The task: find one of 8 crystals that contain sodium whose band gap is 1.11 eV, within 0.04 eV. We calculate candidates one by one with OFR2 in VASP.

Here is the mean nearest-neighbour distance of each candidate, as known from earlier calculations.

```
candidate           mean nearest-neighbour distance (Å)
CsNa2As (Heusler)                                3.2988
CsNa2Bi (Heusler)                                3.5135
Na2AlGaS4 (I-4)                                  2.3793
CsNa2Sb (Heusler)                                3.4437
CsNa2P (Heusler)                                 3.2455
NaMg4As2P (P4/mmm)                               2.7206
Na2O (rutile)                                    2.2612
NaNbO3 (P4mm)                                    2.0316
```

The choice follows a trend from earlier results for crystals that contain sodium: a larger mean nearest-neighbour distance mostly comes with a smaller band gap.

The first candidate is Na2AlGaS4. Its band gap comes out as 3.33 eV. Too high. CsNa2Sb has a larger mean nearest-neighbour distance, 3.4437 Å. Its result is 0.94 eV. Fit a straight line to the last two results. The target sits at a mean nearest-neighbour distance of about 3.3680 Å. CsNa2As, with 3.2988 Å, is the best match left and yields 1.03 eV. A straight line through the last two results puts the target at a mean nearest-neighbour distance of about 3.1700 Å. CsNa2P comes nearest among those left, with 3.2455 Å. It gives 1.12 eV. This is the crystal we are looking for, so the search ends.